The question here is at which strain along [100] under uniaxial stress the density of ZrHf2TiO8 (P-42m) reaches 8.179 g/cm³, within 0.004 g/cm³. I answer it with calculations using PBEsol in VASP. For reference, the settings that can be run are -0.75, 0, +0.75 and +1.5 %. Values in between cannot be computed directly.

At 0 % the result is 8.151 g/cm³.

The value so far is too low. Since stretching a crystal usually lowers its density, the next run moves to -0.75 %, which gives 8.178 g/cm³.

The target of 8.179 g/cm³ is now met within the tolerance, so the search ends after two runs.